Which of 11 crystals of space group P6_3/mmc that contain carbon has a formation energy of -0.81 eV/atom, within 0.02 eV/atom? We answer this by calculating the formation energy with SevenNet-l3i5 in SevenNet, one candidate after the other. We start from the volume per atom of the candidates, taken from earlier calculations and collected in the table below.

```
candidate  volume per atom (Å³)
Zr3Al3C5                   12.3
Nb2PC                      13.8
Ta3SiC2                    13.0
Cr2GaC                     11.1
Ti2InC                     15.2
Nb2GaC                     14.8
Hf2Al3C4                   11.9
Cr2GeC                     11.3
NaBC                        9.6
Hf2InC                     17.9
Ta2Al3C4                   11.3
```

To choose the next candidate, the workflow relies on earlier results for crystals of space group P6_3/mmc that contain carbon: in these, a larger volume per atom mostly comes with a lower formation energy. For the first candidate, Zr3Al3C5, the calculation gives -0.60 eV/atom. Too high, so we choose a larger volume per atom. The next candidate is Nb2PC (13.8 Å³), which gives -0.80 eV/atom. Since this matches -0.81 eV/atom within the tolerance, the search ends with this crystal.